## Setting the density of LuBi (rock salt) by means of strain along [111] under uniaxial stress

The density of LuBi (rock salt) depends on the strain along [111] under uniaxial stress. The aim is a value of 11.078 g/cm³, within 0.006 g/cm³. The runs use PBEsol in GPAW. Calculations are available only at -0.8, 0, +0.8 and +1.6 %.

The starting point is -0.8 %. There the value is 11.097 g/cm³. A result that is too high calls for a change of setting. The change is chosen because stretching a crystal usually lowers its density. +0.8 % is taken next. It yields 11.035 g/cm³. A linear estimate gives about -0.31 %. The run is made at 0 %, as close as the settings allow. The result is 11.066 g/cm³. Settings -0.8 % and 0 % are neighbours. One result lies above 11.078 g/cm³, the other below it. Both are outside the tolerance. The closer result belongs to 0 % and is 11.066 g/cm³. A linear estimate places the target at about -0.31 %.

For reference, the following table gives every run in the order in which it was made.

```
strain (%)  density (g/cm³)
-0.8                 11.097
0.8                  11.035
0                    11.066
```